Out of 9 crystals that contain bromine, we wanted the one whose density of states near the Fermi level is 0.38 states/eV per atom, give or take 0.03 states/eV per atom. Each candidate was calculated in turn with LDA, using PySCF. The structures were not relaxed with the same method. That step had been done with PBE+D3(BJ) beforehand.

Before starting, we already had the mean atomic mass for all candidates, given in the following table.

| candidate | mean atomic mass (u) |
|---|---|
| Sb4As3Br3 (C2/m) | 95.15 |
| MoPBr (P-6m2) | 68.94 |
| WPBr (P-6m2) | 98.24 |
| LaBr2 (P6_3/mmc) | 99.57 |
| In2SbBr (P-6m2) | 107.83 |
| AuSbPBr (P3m1) | 107.40 |
| Hf2As2IBr (Pmm2) | 118.94 |
| WMoP2Br2 (P-6m2) | 83.59 |
| PTeBr (P-6m2) | 79.49 |

Earlier results for crystals that contain bromine show that those with a higher mean atomic mass mostly have a lower density of states near the Fermi level. That gives a sensible way to choose which candidate to try. For the first run I took Hf2As2IBr, and the result is 0.10 states/eV per atom. This is less than the target, which points toward a lower mean atomic mass. AuSbPBr, with 107.40 u, gives 0.39 states/eV per atom. That is close enough to 0.38 states/eV per atom, so the search stops with this crystal.